The question here is which of 12 crystals of space group R3m has an effective hole mass of 0.245 mₑ, within 0.050 mₑ, with the effective hole mass calculated for one candidate at a time at the PBEsol level in CP2K. The structures had been optimised beforehand with r2SCAN, a different method from that of the present calculations. The minimum direct gap of each candidate is known from earlier calculations and is listed in the following table.

```
candidate    minimum direct gap (eV)
AlGaIn3P5                       0.71
Al2In3P5                        1.09
Al5B2As7                        0.41
NaAsNF                          2.14
Al5As3P2                        2.07
Al5B2P7                         1.22
Al3In2P5                        1.46
KLiNb2O6                        2.55
Al2In3As3P2                     0.55
Si2GeN4                         2.61
ScZn3InO6                       1.00
Sc3In2N5                        1.00
```

The choice of candidates was guided by earlier results for crystals of space group R3m, in which a larger minimum direct gap is mostly accompanied by a larger effective hole mass. Calculated first, Al5B2P7 has an effective hole mass of 0.337 mₑ. Too high a result leads next to Al2In3P5, whose minimum direct gap of 1.09 eV is smaller, and the calculation gives 0.222 mₑ. This value matches the target of 0.245 mₑ within the tolerance, so this crystal is the one sought.